### Screening crystals of space group Fm-3m by heat capacity at 300 K

Among 12 crystals of space group Fm-3m, we look for one with a heat capacity at 300 K of 23.33 J/(K·mol of atoms) within 0.20 J/(K·mol of atoms), calculating the heat capacity at 300 K with PBEsol in Quantum ESPRESSO for one candidate at a time.

For each candidate, the mean nearest-neighbour distance is already known from earlier calculations:

```
candidate  mean nearest-neighbour distance (Å)
Sr2FeH6                                   1.82
Ba2MgWO6                                  2.13
KW3                                       2.82
NaLi3                                     3.16
Ba2NbAlO6                                 2.14
Ta3Au                                     2.82
Cu6AuPd                                   2.60
Ba3Sr                                     4.18
NbMo3                                     2.74
VMo3                                      2.67
Sr6SnPbO2                                 2.76
K2MgZnF6                                  2.16
```

Earlier results establish a rule that holds for crystals of space group Fm-3m: the mean nearest-neighbour distance and the heat capacity at 300 K mostly rise together. This rule steers the search. The search starts at Ba2NbAlO6, whose heat capacity at 300 K is 20.09 J/(K·mol of atoms). We continue with VMo3, whose mean nearest-neighbour distance is larger at 2.67 Å, because the last result is too low. This yields 23.30 J/(K·mol of atoms). With this value within the tolerance, the search has found its crystal after two runs.